Target: a mean nearest-neighbour distance of 2.5469 Å for WMoSe4 (P-6m2), within 0.0008 Å. Setting: biaxial strain in the (0001) plane. Method: GFN1-xTB in tblite. The available settings are limited to -0.75, 0, +0.75 and +1.5 %.

Run one is at +0.75 % and comes out at 2.5531 Å. 0 % comes next, because the value is too high and stretching a crystal usually moves its atoms apart. This run gives 2.5474 Å. That is within tolerance of the target, so the search stops here after two runs.